We calculate the formation energy of 10 crystals that contain aluminium one after another, with LDA in VASP, until one lands within 0.1000 eV/atom of -2.0804 eV/atom.

The mean nearest-neighbour distance of each candidate is known from earlier calculations and appears below.

| candidate | structure | mean nearest-neighbour distance (Å) |
|---|---|---|
| Al2GaSbP2 | P3m1 | 2.39 |
| SrHfAl2O6 | R32 | 1.94 |
| AlIn5Sb6 | Pm | 2.75 |
| Sc3AlN4 | Pm-3m | 2.18 |
| Ti2AlN | P6_3/mmc | 2.24 |
| Al2GaNi9 | P4/mmm | 2.46 |
| Al4CuAg | I422 | 2.58 |
| MgAl2O4 | spinel | 1.91 |
| Al3In3P2N4 | P3m1 | 2.08 |
| Sc3Al3In5BN12 | P31m | 1.91 |

Earlier results on crystals that contain aluminium guide the selection. Where the mean nearest-neighbour distance is larger, the formation energy is mostly higher as well. The candidate Al2GaSbP2 goes first and gives -0.3042 eV/atom. The result exceeds the target. We move to a smaller mean nearest-neighbour distance and pick SrHfAl2O6 (1.94 Å), which gives -3.4719 eV/atom. The linear estimate from the last two results is a mean nearest-neighbour distance of about 2.14 Å. The nearest remaining candidate is Sc3AlN4, at 2.18 Å, which gives -2.0269 eV/atom. This crystal meets the target of -2.0804 eV/atom. The search ends after three runs.